# CdS (wurtzite): setting the electron affinity by varying the thickness of a film with (10-10) faces

The question is at which thickness of a film with (10-10) faces the electron affinity of CdS (wurtzite) reaches 4.60 eV, within 0.04 eV. This is answered by calculations with PBE in Quantum ESPRESSO 7.5. Runs can only be performed at the following settings: 3.6, 7.3, 10.9 and 14.6 Å.

A first calculation was made at 7.3 Å, giving 4.37 eV.

Too low a value is obtained. To find the direction, a further run was made at 14.6 Å, with a result of 4.62 eV.

This meets the target: at 14.6 Å, 4.62 eV is obtained, after two runs in total.